At what thickness of a film with (100) faces does the ionisation energy of CdAg2SiTe4 (I-42m) equal 5.174 eV to within 0.020 eV? This is determined by PBEsol calculations in Quantum ESPRESSO. The set of permitted settings is restricted to 6.3, 9.4, 12.5 and 15.7 Å.

The search begins at 6.3 Å, where the value obtained is 5.131 eV.

An extreme setting was used first and gave a value below the target. The search is thus confined to the settings on the opposite side, of which 9.4 Å is taken next. It yields 5.175 eV. The result lies within the tolerance, so the search ends here.